Which of 15 crystals that contain scandium has a mean nearest-neighbour distance of 2.135 Å, within a tolerance of 0.040 Å? To answer this, the mean nearest-neighbour distance is computed for each candidate in turn with PBEsol in the unnamed plane-wave code. The table below gives the mean atomic mass, known in advance, for every candidate.

```
candidate	structure	mean atomic mass (u)
LuScGa6N8	C2/m	46.9
Sc2Al2GeC2	R3m	34.4
YSc2InN4	I-4m2	43.7
ScGeBiTe2S2	Imm2	92.3
ScZnAu6	P4/mmm	161.5
ScAlGa2O6	R3	30.7
Sc2GaInSiO8	Cm	33.1
ScTe	NiAs type	86.3
ScBN2	Cm	20.9
Sc6GaN7	C2/m	31.3
Y2Sc5AlN8	P4/mmm	33.9
ScAl2InO6	R3	31.0
Sc3AlInN5	R3m	34.7
YScO3	R3c	36.4
Sc4Al3Ru	Im-3m	45.2
```

In crystals that contain scandium, a higher mean atomic mass has usually been associated with a larger mean nearest-neighbour distance. This observation, limited to crystals that contain scandium, guides the order in which candidates are examined.

The search begins with Sc4Al3Ru, for which the calculation gives 2.859 Å.

This result is too high, so a crystal with a lower mean atomic mass is taken next: ScBN2, whose mean atomic mass is 20.9 u. It gives 1.705 Å.

The last two results, taken along a straight line, suggest a mean atomic mass near 30.0 u. Among those not yet calculated, ScAlGa2O6 comes closest at 30.7 u. Its result is 1.921 Å.

A straight line through the last two results places the target at a mean atomic mass of about 40.4 u. Among the remaining candidates, YSc2InN4 comes nearest, with 43.7 u, and gives 2.237 Å.

Joining the last two results by a straight line indicates a mean atomic mass of roughly 39.5 u for the target. The nearest remaining candidate is YScO3 (36.4 u), which gives 2.089 Å.

The search ended without a match. The results obtained and the rule that guided the search indicate that the sought crystal would have a mean atomic mass between 36.4 u and 43.7 u, yet none of the remaining candidates falls within that range. The closest result was that of YScO3, at 2.089 Å.